# Choice of strain along [010] under uniaxial stress for a target mean nearest-neighbour distance in WSiGe (Cm)

This entry determines, by MACE-MPA-0 calculations in MACE, the strain along [010] under uniaxial stress at which WSiGe (Cm) attains a mean nearest-neighbour distance of 2.606 Å within 0.001 Å. I can only run calculations at the following settings: 0, +1, +2 and +3 %.

A first calculation at 0 % yields 2.620 Å. I began at an extreme setting, and the value came out too high. That leaves the settings on a single side, and of these I take +1 % next. The result is 2.616 Å.

A linear estimate from the last two runs puts the target near +3.5 %. I run at +3 %, the closest available setting, and get 2.606 Å. This result lies close enough to 2.606 Å, and the search ends after three runs.

Below, in order of execution, are all the runs covered in this entry.

| strain (%) | mean nearest-neighbour distance (Å) |
|---|---|
| 0 | 2.620 |
| 1 | 2.616 |
| 3 | 2.606 |